Finding the share of Ga replaced by Al at which HfZn3Ga3 (R-3m) attains a target longitudinal speed of sound

At what share of Ga replaced by Al does the longitudinal speed of sound of HfZn3Ga3 (R-3m) come to 5.02 km/s, within 0.03 km/s? Calculations with HSEsol in the unnamed code provide the answer. I could run the calculations only at the following settings: 0, 33.3, 66.7 and 100 %.

The first run, at 33.3 %, gave 4.77 km/s. As the result was below the target and its direction of change was not yet known, I tried 100 % next and obtained 5.22 km/s. According to a linear estimate, the target lies at about 70 %. The run at 66.7 %, as close to this as the settings allow, gave 5.00 km/s. This falls within the tolerance, and the search was complete.

The complete sequence of runs is given below.

| share replaced (%) | longitudinal speed of sound (km/s) |
|---|---|
| 33.3 | 4.77 |
| 100 | 5.22 |
| 66.7 | 5.00 |